The share of Te replaced by As required for a target lattice parameter c in ZnCdHg2Te4 (Pmm2)

We sought the share of Te replaced by As at which the lattice parameter c of ZnCdHg2Te4 (Pmm2) reaches 6.5580 Å within 0.0080 Å, using MACE-MPA-0 calculations in MACE 0.3.16. Calculations are available only at the following settings: 0, 6.25, 12.5 and 25 %.

The search started at 25 % with a result of 6.4044 Å. A value below the target at the limiting setting restricted the search to the settings on the opposite side. Accordingly, 12.5 % was chosen for the second run, and it gave 6.4749 Å. The direction was correct but the step too small, and a further run at 6.25 % yields 6.5131 Å. The previous change moved the value toward the target without reaching it. Proceeding further, to 0 %, yields 6.5577 Å. With the target of 6.5580 Å reproduced within the tolerance, the search is complete.